The share of Al replaced by Sc at which Al3GaO6 (R3) reaches a given formation energy

The question here is what share of Al replaced by Sc brings the formation energy of Al3GaO6 (R3) to -3.0803 eV/atom, within 0.0200 eV/atom. Runs with SevenNet-l3i5 in SevenNet 0.13.0 are used to find it. The settings covered by the runs are 0, 33.3, 66.7 and 100 %. No other settings can be checked with this data.

Starting at 33.3 %, the calculation gives -2.8056 eV/atom. Since the value is too high and the direction is not yet known, a second run is made at 100 %. The result is -3.0706 eV/atom. The result is within the tolerance, so the search stops here.